Looking for the thickness of a film with (001) faces that gives YAs (rock salt) a mean nearest-neighbour distance of 2.888 Å (within 0.001 Å). Using r2SCAN in VASP 6.6.1. We can compute at 5.7, 11.5, 17.2 and 23 Å and at no other settings.

At 11.5 Å the value is 2.872 Å. Value too low so far. Direction unknown, so tried 17.2 Å. Got 2.882 Å. Good direction. Not enough. Tried 23 Å: 2.889 Å. Close enough to 2.888 Å. Search done after three runs.